# Choice of the share of Ni replaced by Cu for a given distance to the site's neighbours of MnFeNi2 (P4/mmm)

The aim is to find the share of Ni replaced by Cu at which MnFeNi2 (P4/mmm) has a distance to the site's neighbours of 2.5582 Å, to within 0.0010 Å. Calculations use PET-OMat-S in UPET 0.3.1. The choice of setting is limited to 0, 6.25, 12.5 and 25 %.

At 0 %, the first run gives 2.5463 Å. The first run was at an end of the available range, and the result came out too low. This leaves settings on one side only. The next choice is 12.5 %, which gives 2.5644 Å. From a straight line through the last two points, the target lies at about 8.2 %. The run at 6.25 % gives 2.5588 Å. The target is met within the tolerance, and the search is complete.